The question here is at which biaxial strain in the (0001) plane the density of Mn3Fe3Sn2 (P-6m2) reaches 8.69 g/cm³, within 0.01 g/cm³, and calculations with SevenNet-l3i5 in SevenNet are used to answer it. The search is confined to the settings -0.5, 0, +0.5 and +1 %, since these are the only ones at which a run can be made.

We begin at 0 %, where the calculation gives 8.63 g/cm³.

It is known that stretching a crystal usually lowers its density. With the current value too low, this fixes the side on which the search must continue, and the run with -0.5 % returned 8.68 g/cm³. The result falls within the tolerance of the target, and the search is complete after two runs.